### Screening films with (100) faces that contain silicon for a target work function

Here is how I searched 15 films with (100) faces that contain silicon for a work function of 4.63 eV, within 0.03 eV. The runs used PBEsol in the unnamed plane-wave code, one candidate at a time. The table lists the mean nearest-neighbour distance of every candidate. These values come from earlier calculations.

```
candidate           crystal structure                     film  mean nearest-neighbour distance (Å)
Co2NiSi6(100)                  I4/mmm                    3.8 Å                               2.2736
AgIrSi2(100)                   Pmn2_1                    7.1 Å                               2.3772
Hf3Ta2NbSi4(100)                    –  14 Å, Nb at the surface                               2.5551
Ru2Si(100)                       Pnma                    5.2 Å                               2.4258
Pt4Si2GePb(100)                     –   7 Å, Pb at the surface                               2.4369
Zr2WSi2(100)                   P4/mbm                   10.0 Å                               2.5657
ThPt2Si2(100)                  P4/nmm                    8.5 Å                               2.5344
HfTiMo2Si4(100)                  C2/m                   18.8 Å                               2.4846
CoNiSi4(100)                     C2/m                   12.3 Å                               2.2800
HfCo2Si2(100)                  I4/mmm                    5.5 Å                               2.3084
Hf2TaSi2(100)                       –  14 Å, Hf at the surface                               2.5636
Ca5Zn4Co6Si10(100)                  –  10 Å, Zn at the surface                               2.4277
Ru2SiGe(100)                     P2_1                    9.5 Å                               2.4304
ThFe2Si2(100)                  I4/mmm                    8.0 Å                               2.3759
HfTiSi3Ge(100)                     C2                    6.5 Å                               2.5561
```

The choice follows a trend seen for films with (100) faces that contain silicon: where the mean nearest-neighbour distance is larger, the work function is mostly smaller. I started with Pt4Si2GePb(100), which gave 4.42 eV. That falls short. A crystal with a smaller mean nearest-neighbour distance should help, so I ran ThFe2Si2(100), whose mean nearest-neighbour distance is 2.3759 Å. It gave 4.33 eV. The result for ThFe2Si2(100) moved away from the target, against the rule of thumb. So mean nearest-neighbour distance isn't all that counts. I carried on with the search. A result that is too low calls for a smaller mean nearest-neighbour distance. The candidate Co2NiSi6(100) has 2.2736 Å. It yields 4.81 eV. A straight line through the two latest results hits the target at a mean nearest-neighbour distance of about 2.3120 Å. The best match left is HfCo2Si2(100), at 2.3084 Å, and it gave 4.63 eV. That matches 4.63 eV within the tolerance. This is the one. It took four runs.